## The pressure required for a chosen mean nearest-neighbour distance in ZrHf3O8 (Cmmm)

At which pressure does the mean nearest-neighbour distance of ZrHf3O8 (Cmmm) come to 2.1665 Å, to within 0.0020 Å? We answer this question with r2SCAN calculations in VASP. Calculations are available only at the following settings: 0, 5, 10 and 15 GPa.

Starting at 0 GPa, we obtain 2.1802 Å.

We know from physics that pressure usually brings the atoms closer together. With the present value too high, the appropriate next setting is 5 GPa, and the calculation there gives 2.1675 Å.

The result is within the tolerance, so the target of 2.1665 Å is met and no further runs are needed.